The aim is to find, among 15 crystals of space group P4/mmm, one with a mean nearest-neighbour distance of 2.7263 Å, within 0.0400 Å. Candidates are calculated one after the other with PBEsol in Quantum ESPRESSO.

Candidates, with their mean atomic mass as already known:

| candidate | mean atomic mass (u) |
|---|---|
| Ca2TiCoO6 | 28.3 |
| Ti2ZnPd | 66.9 |
| Ba2HgPdO4 | 80.7 |
| BaZrAl2O6 | 37.9 |
| Ca2TiSiO6 | 25.2 |
| ZnHg3Te3Se | 141.1 |
| KLaSn2O6 | 51.1 |
| TiAl2Ni | 40.1 |
| SnPbTe2 | 145.3 |
| Ti2PtW | 118.7 |
| Mg4SiPb | 55.4 |
| TaPb2BiO6 | 90.0 |
| YBi2IO4 | 87.2 |
| V2CN | 32.0 |
| BaYSe2F | 80.6 |

The search is guided by earlier results for crystals of space group P4/mmm, in which a higher mean atomic mass mostly came with a larger mean nearest-neighbour distance.

The calculation for V2CN comes first and yields 2.0457 Å. Too low. A crystal with a higher mean atomic mass is chosen, TaPb2BiO6 (90.0 u), and gives 2.2198 Å. Below target, so the next candidate is ZnHg3Te3Se, with a higher mean atomic mass of 141.1 u. It gives 2.9230 Å. Linear estimate from the last two results: a mean atomic mass of about 126.8 u. The closest remaining candidate is Ti2PtW, at 118.7 u. Result: 2.7014 Å. With this result inside the tolerance, the crystal is identified and the search is complete after four runs.